RPBE calculations in PySCF are used to identify, among 8 crystals of four elements, a crystal whose effective hole mass equals 0.63 mₑ within 0.02 mₑ. One candidate is calculated at a time. All calculations were carried out on structures previously relaxed with PBE.

Values of the band gap from earlier calculations are given below for all candidates.

| candidate | structure | band gap (eV) |
|---|---|---|
| Al3Ga2InN6 | P3m1 | 1.36 |
| YAl3Ga2N6 | P3m1 | 2.40 |
| AlBAsN | P3m1 | 0.45 |
| KYTi2O6 | Amm2 | 2.28 |
| ScAl3Ga2N6 | P3m1 | 2.88 |
| YScGaN3 | P3m1 | 0.91 |
| YScAlN3 | P3m1 | 0.40 |
| AlBPN | P3m1 | 1.40 |

For crystals of four elements, it is known from earlier results that the effective hole mass is mostly larger where the band gap is larger. This relation is applied when candidates are chosen.

Calculation of the first candidate, Al3Ga2InN6, gives 0.76 mₑ. A smaller band gap is sought next because the value is too high, and YScGaN3, with a band gap of 0.91 eV, gives 0.62 mₑ. The target of 0.63 mₑ is thus met by this crystal, and no further candidates were examined.